## Screening films that contain gallium for a target minimum direct gap

This search covers 12 films that contain gallium. The target minimum direct gap is 1.858 eV, within 0.090 eV. Candidates are calculated one after the other with PBEsol in VASP 6.6.1.

Known values of mean nearest-neighbour distance from earlier calculations are given in the table for each candidate.

```
candidate         crystal structure                    film  mean nearest-neighbour distance (Å)
GaAgO2(11-20)                  P3m1                   6.3 Å                                1.932
Ga5P4N(100)                    Imm2                   5.6 Å                                2.169
Al3GaO6(11-20)                  R-3                   7.3 Å                                1.812
GaP(110)                zinc blende                  21.1 Å                                2.343
Al4GaAs5(100)                  Imm2                   8.0 Å                                2.437
AlGa2SbP2(11-20)                  –  8 Å, Sb at the surface                                2.388
Al2GaSb3(100)                  Imm2                   4.4 Å                                2.615
GaNO4(100)                      I-4                   4.5 Å                                1.422
GaAl3N4(010)                     Cm                   4.7 Å                                1.833
GaIn4AsP4(010)                   Cm                   6.2 Å                                2.471
Al2GaInS6(010)                   Cm                   5.5 Å                                2.252
GaIn2Sb3(11-20)                P3m1                   4.5 Å                                2.701
```

The choice uses a trend seen before in films that contain gallium. Crystals of this kind with a larger mean nearest-neighbour distance mostly have a smaller minimum direct gap. Start with Al2GaSb3(100). The run gives 1.369 eV. This is too low. The next choice is Al4GaAs5(100), whose mean nearest-neighbour distance is smaller, at 2.437 Å. It gives 1.065 eV. This step went away from the target, although the rule of thumb said otherwise. So the mean nearest-neighbour distance does not explain everything. Al4GaAs5(100) is set aside, and the search continues. Since the value falls short of the target, a crystal with a smaller mean nearest-neighbour distance is chosen next. This is Ga5P4N(100), at 2.169 Å, which gives 0.758 eV. Ga5P4N(100) moved the value away from the target, against the rule of thumb. The mean nearest-neighbour distance alone does not decide the result. The search continues. To bring the value up, Al3GaO6(11-20) follows, whose mean nearest-neighbour distance of 1.812 Å is smaller. Result: 3.025 eV. A linear estimate places the target near a mean nearest-neighbour distance of 1.996 Å. The next candidate is GaAgO2(11-20) (1.932 Å), the closest of those remaining, with a result of 0.888 eV. A straight line through the last two results puts the target at a mean nearest-neighbour distance of about 1.878 Å. Closest among those left is GaAl3N4(010) (1.833 Å), which gives 1.829 eV. This is the crystal we were looking for. No further candidate is needed.